GaIn3N4 (Pm): estimated Vickers hardness against share of In replaced by Al

Question: at which share of In replaced by Al does the estimated Vickers hardness of GaIn3N4 (Pm) reach 18.63 GPa, within 0.40 GPa? We answer this with PET-MAD-S 1.6 calculations in UPET 0.3.1. The list of possible settings is fixed: 0, 33.3, 66.7 and 100 %. Runs at other settings are not possible.

We start at 33.3 %. The result is 11.90 GPa. We are below the target. With one point the direction is unclear, so the next run is at 66.7 %. It yields 15.44 GPa.

A linear estimate from the last two points puts the target near 97 %. We run 100 %, the closest setting. It gives 18.49 GPa. That is close enough to 18.63 GPa. We stop after three runs.